## The defect formation energy of point defects in crystals that contain germanium and a search for a set value

Among 10 point defects in crystals that contain germanium, we search for a defect formation energy of 7.149 eV, with a tolerance of 0.090 eV. The defect formation energy is calculated for one candidate after another, with PET-OMAD-S in UPET. Earlier calculations give the maximum shift of a host atom for each candidate. They are listed in the table below.

```json
[
  {"candidate": "Ti2SiGe", "crystal structure": "C2/m", "defect": "Ti vacancy, cell of 31 atoms", "max. shift of a host atom (Å)": 0.164},
  {"candidate": "GeSe", "crystal structure": "R3m", "defect": "Cu interstitial, cell of 33 atoms", "max. shift of a host atom (Å)": 0.298},
  {"candidate": "SiGe7", "crystal structure": "Amm2", "defect": "Ge-on-Si antisite, cell of 32 atoms", "max. shift of a host atom (Å)": 0.042},
  {"candidate": "Si2GeSn", "crystal structure": "Pmm2", "defect": "Si vacancy (next to 2 Si and 2 Sn), +2% biaxial strain in the (001) plane, cell of 31 atoms", "max. shift of a host atom (Å)": 0.565},
  {"candidate": "Si2Ge7Sn5", "crystal structure": "R3m", "defect": "H interstitial, cell of 43 atoms", "max. shift of a host atom (Å)": 1.961},
  {"candidate": "Si5Ge5Sn2", "crystal structure": "Cm", "defect": "Si-on-Sn antisite (site 2 of 2), cell of 36 atoms", "max. shift of a host atom (Å)": 0.186},
  {"candidate": "GeC", "crystal structure": "P6_3mc", "defect": "Ge interstitial, cell of 37 atoms", "max. shift of a host atom (Å)": 2.121},
  {"candidate": "W3Si4Ge2", "crystal structure": "Fmm2", "defect": "Ge-on-Si antisite (next to 5 Si and 5 W), cell of 27 atoms", "max. shift of a host atom (Å)": 0.030},
  {"candidate": "Ge2SnS3", "crystal structure": "P3m1", "defect": "Ge vacancy (site 1 of 2), cell of 23 atoms", "max. shift of a host atom (Å)": 0.154},
  {"candidate": "W5Ge3", "crystal structure": "P6_3/mcm", "defect": "W vacancy (8-fold site), cell of 31 atoms", "max. shift of a host atom (Å)": 0.163}
]
```

Among point defects in crystals that contain germanium, a larger maximum shift of a host atom mostly goes with a higher defect formation energy. This is known from earlier results. It guided my choice.

1. We start with the Ge vacancy in Ge2SnS3. The result is 0.311 eV.
2. The result is below the target. The next candidate should have a larger maximum shift of a host atom. We choose the Ge interstitial in GeC, at 2.121 Å. It gives 7.185 eV.

The value is close enough to 7.149 eV. This crystal is the answer.